Locating a target volume per atom for GaAlN2 (R-3m) by varying the biaxial strain in the (0001) plane

To find the biaxial strain in the (0001) plane that brings the volume per atom of GaAlN2 (R-3m) to 8.6 Å³ within 0.1 Å³, a series of revPBE+D3 calculations was run in SIESTA. Calculations are, however, available only at -2, -1, 0, +1 and +2 %, so the answer must be drawn from these settings alone.

We begin at 0 %, which gives 8.9 Å³. It is known that stretching a crystal usually gives it more volume. As the result obtained so far is too high, the search moves accordingly to -2 %, where the value is 8.6 Å³. With the target met to within the tolerance, nothing further is required.